The task is to pick out, from 11 crystals of space group P-4m2, a crystal whose effective hole mass is 0.42 mₑ within 0.02 mₑ. Each candidate is calculated in turn with r2SCAN, using VASP.

For reference, these are the minimum direct gaps of the candidates, known from earlier calculations:

```
candidate    minimum direct gap (eV)
ScAl2Ga3N6                       2.9
NaIn3Sb2Te2                      0.5
LiIn3Sb2Te2                      0.6
Ca4Te3Se                         3.1
MgHgS2                           1.5
MgZn2CdTe4                       1.7
KIn3Sb2Te2                       0.4
Be4Te3Se                         2.3
CdPbS2                           1.7
ZnCdSe2                          1.3
Zr3HfS8                          1.2
```

The choice was guided by earlier results for crystals of space group P-4m2, where those with a larger minimum direct gap mostly had a larger effective hole mass.

1. I started with CdPbS2, which gave 0.81 mₑ.
2. Too high, so the search moved to a smaller minimum direct gap. The next candidate, LiIn3Sb2Te2 with 0.6 eV, gave 0.17 mₑ.
3. Drawing a straight line through the last two results, the target should lie near a minimum direct gap of 1.0 eV. The closest remaining candidate is Zr3HfS8 (1.2 eV), which gave 0.43 mₑ.

Since that is close enough to 0.42 mₑ, this crystal is the one the search was meant to find, and the search ends after three runs.